To find the pressure that gives AlB3N4 (P-6m2) a mean nearest-neighbour distance of 1.5580 Å (within 0.0005 Å), we ran a series of PBE+D3(BJ) calculations in the unnamed code. Keep in mind that the calculations are available at 0, 2, 4, 6 and 8 GPa and at no other settings.

A first calculation at 4 GPa returns 1.5553 Å. At this point the result is too low. It is known that pressure usually brings the atoms closer together. Following that, the next run uses 2 GPa, and the value there is 1.5580 Å. That meets the target within the tolerance, which ends the search after two runs.